# Adjusting share of Na replaced by K to obtain a given density for Na2AlIn (I-4m2)

For Na2AlIn (I-4m2), we seek the share of Na replaced by K that brings the density to 3.176 g/cm³, allowing a deviation of 0.020 g/cm³. The values come from VASP 6.6.1 calculations with PBEsol. Calculations are available at 0, 25, 50, 75 and 100 % and at no other settings.

The search opens with a run at 50 %, which gives 3.324 g/cm³. Because one result cannot indicate the direction, and this one lies above the target, a second point at 25 % is calculated. It comes out at 3.385 g/cm³. Going in the opposite direction, to 75 %, gives 3.245 g/cm³, since the previous step had led the wrong way. A straight line through the last two runs reaches the target at about 100 %. The nearest available setting is 100 %, which gives 3.187 g/cm³. With this result inside the tolerance, the search stops here, having taken four runs.